# Step by step: choosing the strain along [0001] under uniaxial stress for a wanted volume per atom in Mg5ZnTe6 (P-31m)

Using r2SCAN in the unnamed plane-wave code, we will search for the strain along [0001] under uniaxial stress at which the volume per atom of Mg5ZnTe6 (P-31m) comes to 25.79 Å³, allowing a deviation of 0.03 Å³. Keep in mind that runs can only be done at the following settings: -2, -1, 0, +1 and +2 %.

As a first run, we take 0 %. This gives 25.91 Å³.

So far the value is too high. Since stretching a crystal usually gives it more volume, the next setting should lie on the side this points to, so we try -1 %. It gives 25.77 Å³. That is within the tolerance of the target, so the search is finished.